### Crystals that contain potassium: finding a match for a target minimum direct gap

Goal: find, among 9 crystals that contain potassium, a crystal with a minimum direct gap of 1.306 eV, within 0.100 eV. We run PBEsol in Quantum ESPRESSO on one candidate at a time.

What we do know up front is the mean atomic mass of every candidate:

<table>
<tr><th>candidate</th><th>structure</th><th>mean atomic mass (u)</th></tr>
<tr><td>KLiI2O8</td><td>R-3m</td><td>35.65</td></tr>
<tr><td>K2TiF6</td><td>P-3m1</td><td>26.67</td></tr>
<tr><td>RbKBi2F8</td><td>P2/m</td><td>57.88</td></tr>
<tr><td>KNaTe</td><td>Pnma</td><td>63.23</td></tr>
<tr><td>KLaTi2O6</td><td>Fm-3m</td><td>36.97</td></tr>
<tr><td>KTlPb2I6</td><td>P4/mmm</td><td>141.93</td></tr>
<tr><td>KSbF6</td><td>P4_2/mcm</td><td>34.36</td></tr>
<tr><td>KScAg4O4</td><td>I-4m2</td><td>57.95</td></tr>
<tr><td>KLiTa2O6</td><td>Cmmm</td><td>50.39</td></tr>
</table>

For crystals that contain potassium, a higher mean atomic mass has mostly gone with a smaller minimum direct gap in earlier results, so that's a useful guide here.

We begin with KLaTi2O6 and get a minimum direct gap of 1.775 eV. Too high. Next is KLiTa2O6, whose mean atomic mass is higher at 50.39 u, and it gives 2.409 eV. So KLiTa2O6 took us further from the target, even though mean atomic mass said otherwise. Mean atomic mass is only a rough guide, and the search continues. Since the result is above the target, we pick KNaTe with its higher mean atomic mass of 63.23 u. That gives 1.998 eV. Since the result is above the target, we pick KTlPb2I6 with its higher mean atomic mass of 141.93 u. That gives 1.304 eV. This crystal fits, and the search ends after four runs.